Which of 8 crystals with the Heusler structure has a phonon-limited electron mobility at 300 K of 177.7 cm²/(V s), within 10.0 cm²/(V s)? The phonon-limited electron mobility at 300 K is calculated for one candidate at a time with r2SCAN in VASP 6.6.1. For the mobility, the bands were fitted to HSE06 in VASP, and the electron–phonon couplings come from a GGA in Quantum ESPRESSO.

The table below lists the band gap of each candidate, taken from earlier calculations.

```
candidate,band gap (eV)
Ba2AuAs,0.83
Sr2AuP,0.83
NaLi2Sb,1.19
Ba2AuSb,0.91
NaLi2P,1.95
Ba2AgSb,0.46
Ba2AuP,0.90
Ca2AuP,0.58
```

For crystals with the Heusler structure, earlier results indicate that the phonon-limited electron mobility at 300 K is mostly lower where the band gap is larger. The search uses this to decide which candidate to try.

For the first candidate, Ba2AuP, the calculation gives 380.5 cm²/(V s).

The result is above the target. The search therefore moves to a crystal with a larger band gap, NaLi2Sb (1.19 eV), which gives 184.7 cm²/(V s).

The search is complete after two runs, because this crystal matches the target within the tolerance.